We need the strain along [001] under uniaxial stress that brings the mean nearest-neighbour distance of Li3CuB4C4 (P2/m) to 1.810 Å, within 0.001 Å. Runs are made with PBEsol in VASP. Runs are possible at -1.5, 0, +1.5 and +3 % only.

The first run is at 0 %. It gives 1.798 Å. Below target. We try +3 % to learn which way to move. It gives 1.793 Å.

Wrong way. Switching to −1.5 % gives 1.810 Å. This falls within the tolerance, and the search is done.